**Determination of the strain along [1-100] under uniaxial stress that yields a target density in AlB5N6 (P-62m)**

We determine the strain along [1-100] under uniaxial stress at which the density of AlB5N6 (P-62m) reaches 2.44 g/cm³ to within 0.01 g/cm³, using PBE+D3(BJ) calculations performed with Quantum ESPRESSO. The available runs are restricted to settings of -4.5, -3, -1.5 and 0 %.

A first calculation is made at 0 %, giving 2.40 g/cm³. The current value is too low. As stretching a crystal usually lowers its density, the appropriate next setting is −3 %, for which the calculation returned 2.45 g/cm³.

With this result inside the tolerance, the search is complete after two runs in total. From the interpolated results, exactly 2.44 g/cm³ corresponds to a setting of about −2.40 %.